# Pressure and the lattice parameter a of WMoS4 (P-6m2)

The task is to find the pressure that brings the lattice parameter a of WMoS4 (P-6m2) to 3.1265 Å. A deviation of up to 0.0020 Å is accepted. We use MACE-MPA-0+D3(BJ) in MACE. We can compute results at 0, 2, 4 and 6 GPa, and at no other setting.

The search begins at 4 GPa, with a result of 3.1366 Å.

A value that is too high calls for a change of setting. Since pressure usually shortens the lattice parameters, the change went toward 6 GPa. This gave 3.1254 Å. The value falls within the tolerance. The search took two runs in all.